At which biaxial strain in the (001) plane does the band gap of KBaZrNbO6 (F-43m) reach 2.223 eV, within 0.008 eV? We answer this with calculations using PBEsol in VASP. For this question, the set of allowed settings is fixed: -0.8, 0, +0.8 and +1.6 %.

We start at +1.6 %. The result is 2.207 eV.

The result of the first run, made at the edge of the range of settings, was below the target. This leaves settings on one side only. Of these, +0.8 % is run next, with the result 2.248 eV.

The search ends without a match. The target of 2.223 eV lies between the results for the neighbouring settings +0.8 % and +1.6 %, but neither result is within the tolerance. The closer of the two is +1.6 %, with 2.207 eV. A straight line between the two results reaches the target at about +1.29 %.